Sb2S3 (Pnma): biaxial strain in the (001) plane needed for a given band gap

Goal: find the biaxial strain in the (001) plane at which the band gap of Sb2S3 (Pnma) reaches 0.853 eV, within 0.020 eV. Calculated with rVV10 in VASP 6.6.1. Settings are limited to 0, +1.5, +3 and +4.5 %. Other values cannot be run.

Run 1, at 0 %, gives 1.206 eV. Too high at the first run, which sat at the edge of the settings. So we can only go one way. The next run uses +1.5 %. Result: 1.098 eV.

A line through the last two points hits the target near +4.9 %. Closest option is +4.5 %. Got 0.848 eV. The result is within the tolerance. The search is finished after three runs.